Tuning the lattice parameter a of Sr2ZrTiO6 (P4/mmm) through the pressure

For Sr2ZrTiO6 (P4/mmm), the pressure is varied until the lattice parameter a reaches 5.6516 Å within 0.0030 Å. Each run is a rigid-ion Morse calculation in LAMMPS. At present, the runs are limited to 0, 2, 4 and 6 GPa.

The search opens with a run at 0 GPa, which gives 5.6741 Å.

So far the result is too high, and pressure usually shortens the lattice parameters. This points to 2 GPa as the next setting. It gives 5.6528 Å.

With the target of 5.6516 Å met within the tolerance, the search ends.